For GaAl3N4 (P-43m), the in-plane stress is to be brought to 2.4 GPa, within 0.4 GPa, by choice of biaxial strain in the (001) plane. Each run is a calculation with PBEsol in VASP. The calculations are restricted to the settings -1.6, -0.8, +0.8 and +1.6 %.

A first calculation at +1.6 % returns 4.0 GPa.
The current result is too high. It is known that more stretching needs more tensile stress. The search therefore moves to +0.8 %, which yields 2.1 GPa.
The tolerance is met, so no further run is needed.